## Search over the pressure for a target density in Al3B5N8 (P-6m2)

For Al3B5N8 (P-6m2), the pressure required for a density of 2.66 g/cm³ within 0.02 g/cm³ is located by successive r2SCAN+D3(BJ) runs in VASP 6.6.1. Calculations are available only at the following settings: 0, 2, 4, 6 and 8 GPa.

An initial run at 0 GPa gives 2.23 g/cm³.

The result so far is too low. Given that pressure raises the density, 2 GPa is chosen next and yields 2.37 g/cm³.

From a straight line through the last two runs, the target lies at about 6.1 GPa. The run at 6 GPa, the closest available setting, gives 2.59 g/cm³.

A linear fit to the two most recent results places the target near 7.3 GPa. At 8 GPa, the nearest setting available, the result is 2.67 g/cm³.

The target of 2.66 g/cm³ is thus reached within tolerance after four runs.